### Matching a target maximum atomic spin moment within a set of crystals of the Cu3Au type

We want to find, among 9 crystals of the Cu3Au type, one with a maximum atomic spin moment of 3.70 μB (within 0.10 μB). Each candidate is calculated in turn using SCAN in VASP. All structures used here come from an earlier relaxation with PBE.

The table below lists the density of states near the Fermi level of each candidate, as known from earlier calculations.

```
candidate	DOS within 0.2 eV of the Fermi level (states/eV per atom)
Fe3Pt	1.0
NbNi3	1.4
MnNi3	0.5
FeCo3	0.6
FePd3	0.6
FePt3	0.8
FeNi3	0.6
Ni3Pt	1.2
Mn3Pt	1.1
```

In crystals of the Cu3Au type, the density of states near the Fermi level and maximum atomic spin moment have tended to move in opposite directions in earlier results: a higher density of states near the Fermi level mostly means a smaller maximum atomic spin moment. That guides the search.

Starting with FeCo3, the calculated maximum atomic spin moment is 2.88 μB. Since the result is too low, I moved to a crystal with a lower density of states near the Fermi level, namely MnNi3 (0.5 states/eV per atom), which gives 3.65 μB. With this result the crystal counts as a match for 3.70 μB, and no further candidates need to be checked.